## Dependence of the band gap of Mo2Se3S (P3m1) on biaxial strain in the (0001) plane

This experiment determines, with HSE06@PBE in GPAW, the biaxial strain in the (0001) plane at which Mo2Se3S (P3m1) has a band gap within 0.02 eV of 1.25 eV. The structures used here come from an earlier relaxation carried out with r2SCAN+D3(BJ). The protocol allows calculations at -1, 0, +1 and +2 % and at no intermediate or further settings.

First setting: +1 %. Result: 1.13 eV. The value falls short of the target, and one run does not show which way to go, so +2 % is tried next. It gives 0.95 eV. On a linear estimate the target lies at about +0.3 %. Of the settings available, 0 % is nearest. It gives 1.25 eV. This meets the target of 1.25 eV within the tolerance, and the search stops here.